# Choosing the biaxial strain in the (110) plane that gives ZnTe (zinc blende) a target mean nearest-neighbour distance

Here is a search problem. For ZnTe (zinc blende), at which biaxial strain in the (110) plane does the mean nearest-neighbour distance come to 2.604 Å within 0.001 Å? The runs use bond-order in LAMMPS. Only the settings -1.5, -1, -0.5 and 0 % are open to us, so we work with these.

As a starting point we take −1.5 %, which gives 2.591 Å. The current value is too low, and stretching a crystal usually moves its atoms apart. Both together point to −1 % as the next setting. Running it gives 2.597 Å.

From the last two results, a straight line suggests about −0.42 %. So we try −0.5 %, the nearest available setting. The result is 2.604 Å. This meets the target of 2.604 Å within the tolerance, which took three runs in all.